AlGaIn4As6 (P3m1): setting the volume per atom by biaxial strain in the (0001) plane

The question is which biaxial strain in the (0001) plane brings the volume per atom of AlGaIn4As6 (P3m1) to 26.75 Å³, within 0.04 Å³. Calculations with PET-OMAD-S in UPET answer it. The available settings are 0, +0.8, +1.6 and +2.4 %. No others can be run.

First setting: 0 %. Result: 26.41 Å³.

The value so far is too low. It is known that stretching a crystal usually gives it more volume. This points to +0.8 %. The run there gave 26.72 Å³. This run, at +0.8 %, hits the target with 26.72 Å³.